Band gap of KNbSO2 (P4mm) as a function of biaxial strain in the (001) plane

This search finds the biaxial strain in the (001) plane that brings the band gap of KNbSO2 (P4mm) to 2.638 eV, with a tolerance of 0.010 eV. All runs were done with G0W0@PBE in ABINIT 10.8.3. Before these calculations, all structures had been relaxed with PBE. Keep in mind that the calculations are available at 0, +1.5, +3 and +4.5 % and at no other settings.

A first calculation at 0 % returns 2.909 eV. Starting from an extreme setting, the first result was too high. Settings on that side are exhausted by definition, so we move inward to +3 %. The result there is 2.752 eV. The last two runs suggest, by a straight line, a setting of about +5.2 %. At +4.5 %, the closest available, the result is 2.641 eV. That result is close enough to the target, and the search ends.